It is to be determined at which uniaxial strain along x the volume per atom of Ru (hcp) reaches 13.48 Å³, within 0.02 Å³. This is answered by calculations with r2SCAN in the unnamed plane-wave code. Calculations can be performed only at -2.5, -1.29, -0.66, -0.37, 0, +5.47 and +5.75 %.

The first run is made at +5.75 % and gives 14.28 Å³.

The next setting is 0 %, since the value so far is too high and stretching a crystal usually gives it more volume. The run with 0 % returns 13.49 Å³. The search therefore ends, the target of 13.48 Å³ having been reached within the tolerance after two runs.